Finding the right share of N replaced by As for a chosen lattice parameter a in AlN (wurtzite)

We look for the share of N replaced by As that gives AlN (wurtzite) a lattice parameter a of 3.2551 Å, within 0.0400 Å. Each run is a PBEsol calculation in VASP 6.6.1. Runs were possible at a fixed set of settings only. These were 0, 16.7, 66.7, 83.3 and 100 %.

We start at 83.3 %. The result is 3.8467 Å. The result is above the target. We need a second point to learn the direction. At 100 %, we get 4.0085 Å. A linear estimate puts the target at roughly 22 %. We try 16.7 %, the nearest setting, and get 3.2565 Å. This is close enough to the target of 3.2551 Å. The search stops after three runs.